# Tuning the uniaxial stress of Ta2WB6 (R-3m) through the strain along [11-20] under uniaxial stress

The aim of this part of the work was to locate the strain along [11-20] under uniaxial stress for which the uniaxial stress of Ta2WB6 (R-3m) equals -10.345 GPa within a tolerance of 1.000 GPa. The calculations were carried out with r2SCAN in VASP. Since runs are possible only at -2, -1, +1 and +2 %, the answer is restricted to these values.

The search started from +2 %, which gives a value of 9.145 GPa. It is known that more stretching needs more tensile stress. As the current result was too high, this pointed to -1 % as the next setting, and the run there gave -5.233 GPa. Drawing a straight line through the last two points suggests that the target is reached at roughly -2.1 %. At the nearest available setting, -2 %, the calculation yields -10.842 GPa. The result is thus within the tolerance, and the search concluded after three runs in total.